Task: find the strain along [100] under uniaxial stress at which the volume per atom of GeSn (Pmma) reaches 28.724 Å³ within 0.020 Å³, using PBEsol calculations in VASP. The search is restricted to the settings -1.6, -0.8, 0, +0.8 and +1.6 %.

At 0 %: 28.605 Å³.

The value is too low. Since stretching a crystal usually gives it more volume, the next setting is +0.8 %, which gives 28.716 Å³.

This is within the tolerance of the target, so the search ends.